Using optB86b-vdW in VASP, we go through 11 crystals that contain cobalt one by one, looking for a formation energy of −1.8419 eV/atom within 0.0300 eV/atom. The table below lists the mean nearest-neighbour distance for each candidate, taken from earlier calculations.

| candidate | structure | mean nearest-neighbour distance (Å) |
|---|---|---|
| Ti3Co3Si2Sn | P-62m | 2.3937 |
| CoRuMo2 | P4/mmm | 2.6391 |
| Nb2CoRu | P4/mmm | 2.6826 |
| TiAlCoCu | Pmm2 | 2.4142 |
| CoNiSn8 | C222 | 2.6926 |
| TiCo6Mo | P-6m2 | 2.4514 |
| CoRu2 | Fmmm | 2.5283 |
| CoCu | WC type | 2.4769 |
| Fe3CoNi5Pd3 | Pmm2 | 2.5227 |
| MnCo5Pt2 | I4/mmm | 2.5721 |
| TlCoF3 | P4/mmm | 2.2237 |

For crystals that contain cobalt, earlier calculations suggest that the mean nearest-neighbour distance and the formation energy tend to rise together: a larger mean nearest-neighbour distance mostly means a higher formation energy. That guides which candidate to try. The first candidate is MnCo5Pt2, and its formation energy comes out as −0.0489 eV/atom. The value lies above the target, and TlCoF3, whose mean nearest-neighbour distance of 2.2237 Å is smaller, is tried next. The result is −1.8247 eV/atom. That matches the target of −1.8419 eV/atom, and the search ends after two runs.